Using PBEsol in the unnamed plane-wave code, we look for the biaxial strain in the (110) plane that brings the mean nearest-neighbour distance of HfC (rock salt) to 2.3062 Å, within 0.0010 Å. What we have to work with is a fixed set of settings, namely -1, -0.5, 0, +0.5 and +1 %.

Beginning at 0 %, the result is 2.3035 Å. What we have so far is too low. Physics helps here: stretching a crystal usually moves its atoms apart. Following that, the next setting is +0.5 %, and it gives 2.3065 Å. That does it: at +0.5 % we get 2.3065 Å, which meets the target of 2.3062 Å, after two runs. Between the runs, an interpolation puts the exact value of 2.3062 Å at about +0.450 %.